Identification of a crystal with a specified mean nearest-neighbour distance among crystals of space group Pm-3n

A mean nearest-neighbour distance of 2.448 Å, within 0.010 Å, is to be found among 11 crystals of space group Pm-3n. Calculations with SevenNet-0 in SevenNet 0.13.0 are carried out for one candidate at a time. Values of the mean atomic mass, known beforehand for every candidate, are collected in the following table.

<table>
<tr><th>candidate</th><th>mean atomic mass (u)</th></tr>
<tr><td>V3Au</td><td>87.45</td></tr>
<tr><td>Nb3Rh</td><td>95.41</td></tr>
<tr><td>Nb3Bi</td><td>121.92</td></tr>
<tr><td>MgO</td><td>20.15</td></tr>
<tr><td>V3Ge</td><td>56.36</td></tr>
<tr><td>Cr3Pt</td><td>87.77</td></tr>
<tr><td>GaMo3</td><td>89.39</td></tr>
<tr><td>Nb3Co</td><td>84.41</td></tr>
<tr><td>Ti3Sb</td><td>66.34</td></tr>
<tr><td>V3Pb</td><td>90.01</td></tr>
<tr><td>PtMo3</td><td>120.73</td></tr>
</table>

Among crystals of space group Pm-3n, earlier results indicate that the mean nearest-neighbour distance is mostly larger where the mean atomic mass is higher. The candidates are selected with this in mind. The calculation is first performed for GaMo3, yielding a mean nearest-neighbour distance of 2.564 Å. Since the value exceeds the target, a candidate with a lower mean atomic mass is chosen, namely Ti3Sb (66.34 u). The calculation yields 2.689 Å. The calculation for Ti3Sb leads away from the target, contrary to the rule of thumb. Other factors besides the mean atomic mass must be involved, and the search is resumed. A crystal with a lower mean atomic mass is needed because the last value is too high. The choice falls on MgO (mean atomic mass 20.15 u), which gives 1.996 Å. If the last two results are joined by a straight line, the target corresponds to a mean atomic mass of about 50.28 u. Among the remaining crystals, V3Ge, at 56.36 u, lies nearest. It yields 2.454 Å. The result lies within the tolerance of the target, so this is the crystal that was looked for, and the search is concluded after four runs.